This search looks for the share of As replaced by Sb that brings the lattice parameter a of Ga2AsP (Pm) to 6.89 Å, to within 0.01 Å, using PBEsol calculations in the unnamed plane-wave code. The workflow accepts 0, 33.3, 66.7 and 100 % as settings and no others.

The first run, at 100 %, gives 7.08 Å. With the first run at an end of the range and its value too high, only one direction is left to explore. The workflow continues with 66.7 %: 6.98 Å.

Drawing a straight line through the last two results puts the target near 37 %. The next run uses 33.3 % and gives 6.89 Å. This is within the tolerance of the target, and the search ends after three runs.